## Finding the shear strain between [010] and [001] that sets the band gap of BaTiO3 (Amm2)

At which shear strain between [010] and [001] does the band gap of BaTiO3 (Amm2) reach 2.15 eV, within 0.01 eV? Calculations with PBEsol in the unnamed plane-wave code answer this. Only the values 0, +1.5, +3 and +4.5 % can be sampled in the calculations.

The first run, at +4.5 %, gives 1.86 eV. Run one used the outermost setting, and the value came out too low. The remaining settings are all on one side. The search moved to +3 %. This run gave 1.94 eV. The last two runs, joined by a straight line, point to about -0.9 %. At 0 %, the nearest available setting, the result is 2.15 eV. The result is within the tolerance, so the search stops. In total we made three runs.